We screen 11 films that contain aluminium for an ionisation energy of 5.276 eV, allowing 0.200 eV, with sequential LAK calculations in VASP 6.6.1. A preceding relaxation with r2SCAN provides the crystal structures used here.

Earlier calculations provide the band gap of each candidate, listed in the following table.

```json
[
  {"candidate": "InAlN2(11-20)", "crystal structure": "R3m", "film": "9.9 Å", "band gap (eV)": 1.3},
  {"candidate": "Al4GeO8(001)", "crystal structure": "C2/m", "film": "7.6 Å", "band gap (eV)": 2.7},
  {"candidate": "Al2GaSb3(010)", "crystal structure": "Imm2", "film": "13.1 Å", "band gap (eV)": 0.9},
  {"candidate": "Al3GaInP5(11-20)", "crystal structure": "R3m", "film": "7.8 Å", "band gap (eV)": 2.0},
  {"candidate": "Al3AsPN(11-20)", "crystal structure": "P3m1", "film": "7.3 Å", "band gap (eV)": 1.9},
  {"candidate": "Sc2AlN3(001)", "crystal structure": "C2/m", "film": "17.7 Å", "band gap (eV)": 1.2},
  {"candidate": "AlPO4(110)", "crystal structure": "C222_1", "film": "10.2 Å", "band gap (eV)": 5.9},
  {"candidate": "TaAlO4(110)", "crystal structure": "I4_1md", "film": "6.9 Å", "band gap (eV)": 4.1},
  {"candidate": "Al2Ga3InSb6(010)", "crystal structure": "Cm", "film": "13.1 Å", "band gap (eV)": 0.9},
  {"candidate": "Sc4AlN5(010)", "crystal structure": "Immm", "film": "8.9 Å", "band gap (eV)": 1.0},
  {"candidate": "Al5As3P2(11-20)", "crystal structure": "R3m", "film": "7.9 Å", "band gap (eV)": 1.8}
]
```

We select candidates using earlier results for films that contain aluminium, in which a larger band gap mostly accompanies a higher ionisation energy.

The first candidate is Al2GaSb3(010), whose ionisation energy comes out at 4.881 eV. This is too low, so we turn to a crystal with a larger band gap: InAlN2(11-20), with a band gap of 1.3 eV, gives 5.329 eV. InAlN2(11-20) meets the target with 5.329 eV, after two runs.